Mean nearest-neighbour distance of Mg2TeSe (I-42d) as a function of biaxial strain in the (001) plane

Target: a mean nearest-neighbour distance of 2.653 Å for Mg2TeSe (I-42d), within 0.001 Å. Setting varied: biaxial strain in the (001) plane. Method: r2SCAN in the unnamed code. Only the settings -2.4, -1.2, 0, +1.2 and +2.4 % can be used here, so any value in between has to be judged from these runs.

Starting at -1.2 %, we obtain 2.634 Å. At this point the result is too low. It is known that stretching a crystal usually moves its atoms apart. Following that, the next run uses +1.2 %, and the value there is 2.647 Å. Fitting a straight line to the last two runs gives about +2.3 %. The nearest available setting, +2.4 %, yields 2.653 Å. That result is close enough to the target, and the search ends.